Crystals that contain lead: locating a target formation energy

This entry seeks, among 10 crystals that contain lead, one with a formation energy of -0.781 eV/atom, within 0.060 eV/atom. The formation energy is calculated for one candidate at a time with PBEsol in Quantum ESPRESSO.

From earlier calculations, the volume per atom of every candidate is already known:

| candidate | volume per atom (Å³) |
|---|---|
| ZnPbSeS (P3m1) | 26.80 |
| TiNbPb2O6 (I4mm) | 12.64 |
| Ag2PdPbO4 (I-4m2) | 13.40 |
| Si2Ge2PbC (P3m1) | 18.12 |
| CaRu2PbO6 (I-42m) | 11.66 |
| IrPbAsP (P3m1) | 23.73 |
| Cu2SnPbTe4 (I-4) | 31.98 |
| RhPbAsP (P3m1) | 23.22 |
| MgCoPb2O4 (P4/mmm) | 14.24 |
| Pt6Si2Pb (P-62m) | 15.82 |

The choice is guided by earlier results for crystals that contain lead: those with a larger volume per atom mostly have a higher formation energy.

1. The search opens with MgCoPb2O4, whose formation energy comes out as -1.060 eV/atom.
2. With the result too low, Si2Ge2PbC is chosen for its larger volume per atom of 18.12 Å³. It returns 0.253 eV/atom.
3. On a straight line through the previous two results, the target falls at a volume per atom of about 15.06 Å³. Next is Pt6Si2Pb (15.82 Å³), giving -0.323 eV/atom.

For a target of -0.781 eV/atom, the results and the search rule narrow the volume per atom to the range from 14.24 Å³ to 15.82 Å³. No remaining candidate lies in that range. The nearest value found belongs to MgCoPb2O4: -1.060 eV/atom.